Which of the crystals that contain nickel has the wanted density

Among 14 crystals that contain nickel, we look for a density of 4.6 g/cm³, within 0.4 g/cm³. Calculations with SevenNet-0 in SevenNet 0.13.0 handle one candidate at a time. Before any calculation, the mean atomic mass of every candidate is at hand:

| candidate | structure | mean atomic mass (u) |
|---|---|---|
| CrNi4 | I4/m | 57.35 |
| CoNi4Pt3Si8 | Cm | 68.98 |
| Y4Ti3NiO12 | P-1 | 37.50 |
| LaNi2Si | R-3m | 71.10 |
| CoNiPt2 | Pmmm | 126.95 |
| TiNi3 | Cu3Au type | 55.99 |
| Mg2ZnNiF8 | P-1 | 27.06 |
| Fe5Ni2Pt3 | P4/mmm | 98.19 |
| RbNiF3 | cubic perovskite | 40.23 |
| Y2TiNiO6 | P2_1/c | 38.04 |
| CaMgNi4O8 | I-4 | 30.51 |
| NiCu2Ag | P2 | 73.41 |
| VNiPt | C2/c | 101.57 |
| Fe2Co3Ni2Pt7 | P4mm | 126.53 |

Among crystals that contain nickel, a higher mean atomic mass usually goes with a higher density. The search uses this as a guide. First up is CoNiPt2, with a result of 15.7 g/cm³. The result is too high. The next pick is Y4Ti3NiO12, with a lower mean atomic mass of 37.50 u. It returns 5.3 g/cm³. The last two results define a straight line. It reaches the target at a mean atomic mass of roughly 31.48 u. CaMgNi4O8, at 30.51 u, is the nearest candidate left, and it gives 4.6 g/cm³. It lies within the tolerance, so this is the crystal that was sought. The search took three runs.